A volume per atom of 14.89 Å³, within 0.50 Å³, is wanted from one of 11 crystals that contain aluminium. Calculations with PET-MAD-S 1.6 in UPET test the candidates one after another. We already have the mean atomic mass for all candidates. The table lists it.

| candidate | mean atomic mass (u) |
|---|---|
| Al5SbAs4 (I-4m2) | 55.6 |
| Al6Ru (R-3) | 37.6 |
| Al2InSb3 (P3m1) | 89.0 |
| AlCu6Sn (Pmm2) | 65.9 |
| LiAl2AgS4 (I-4) | 37.1 |
| Sc3AlGa2N6 (C2/m) | 32.1 |
| AlGa2In2As5 (P1) | 77.1 |
| Al2GaSb2P (Imm2) | 66.4 |
| TiAl2Ni (Pmc2_1) | 40.1 |
| Al3In2As3P2 (Imm2) | 59.7 |
| Ti6AlSiC4 (P-6m2) | 32.5 |

Among crystals that contain aluminium, those with a higher mean atomic mass mostly have a larger volume per atom, according to earlier results. The search follows this. First comes Al3In2As3P2, with a result of 23.96 Å³. We need to come down, so we choose Ti6AlSiC4, whose mean atomic mass is lower, at 32.5 u. This gives 12.42 Å³. A straight line through the last two results puts the target at a mean atomic mass of about 38.3 u. The closest remaining candidate is Al6Ru, at 37.6 u. It gives 14.57 Å³. This crystal fits. No further candidate is needed.